## Selection of a crystal with a required density from crystals of space group Cmc2_1

This entry records the search for a crystal, among 13 crystals of space group Cmc2_1, with a density of 6.416 g/cm³, within 0.300 g/cm³. The density is calculated with PBE in VASP, one candidate at a time. Each candidate is listed below with its previously known mean atomic mass.

```
candidate  mean atomic mass (u)
PdPt2Se3                  122.2
La2Ti2O7                   44.1
Zn2CdTe3                  104.3
CsKTe3                    111.0
PdPt2S3                    98.8
PdPt2Te3                  146.6
Si5Ge                      35.5
Al2BN3                     17.8
TiTaO4                     48.8
TaVO4                      49.3
TaBiO4                     75.7
InCdAgSb2                 115.7
LaTaSe4                   106.0
```

Previous results for crystals of space group Cmc2_1 suggest that the density is mostly higher when the mean atomic mass is higher, and the candidates are chosen accordingly.

1. PdPt2S3 is taken as the starting candidate, and its density is found to be 8.950 g/cm³.
2. With the value too high, TaVO4 is chosen next for its lower mean atomic mass of 49.3 u. The calculation returns 6.731 g/cm³.
3. A straight line through the last two results puts the target at a mean atomic mass of about 42.3 u. Among the remaining candidates, La2Ti2O7 comes nearest, with 44.1 u, and it gives 5.640 g/cm³.
4. This lies below the target. With its higher mean atomic mass of 48.8 u, TiTaO4 is calculated next and gives 6.373 g/cm³.

The result is within the tolerance, and the search ends with this crystal.